We search 11 crystals of space group P-6m2 for one with a density of 8.1 g/cm³ (to within 0.3 g/cm³), calculating candidates one by one with CHGNet 0.3.0 in the chgnet package.

The mean atomic mass is already known for each candidate and is listed below.

```json
[
  {"candidate": "NbIr6W", "mean atomic mass (u)": 178.76},
  {"candidate": "LaFeNi4", "mean atomic mass (u)": 71.59},
  {"candidate": "KSrCO3F", "mean atomic mass (u)": 29.39},
  {"candidate": "La2Au2SnAs", "mean atomic mass (u)": 144.23},
  {"candidate": "TaCrC2", "mean atomic mass (u)": 64.24},
  {"candidate": "KCaCO3F", "mean atomic mass (u)": 22.60},
  {"candidate": "KMgCO3F", "mean atomic mass (u)": 20.34},
  {"candidate": "Co3Rh", "mean atomic mass (u)": 69.93},
  {"candidate": "Cd3BiAs2N", "mean atomic mass (u)": 101.44},
  {"candidate": "Fe7Ge4", "mean atomic mass (u)": 61.95},
  {"candidate": "Sc4CdPb", "mean atomic mass (u)": 83.24}
]
```

Among crystals of space group P-6m2, a higher mean atomic mass has mostly gone with a higher density in earlier results. We use this to pick candidates.

The first candidate is KMgCO3F, with a density of 2.6 g/cm³.

Since the value falls short, we try LaFeNi4, whose mean atomic mass is higher at 71.59 u. It gives 8.2 g/cm³.

With this result the crystal meets the target of 8.1 g/cm³, and we stop after two runs.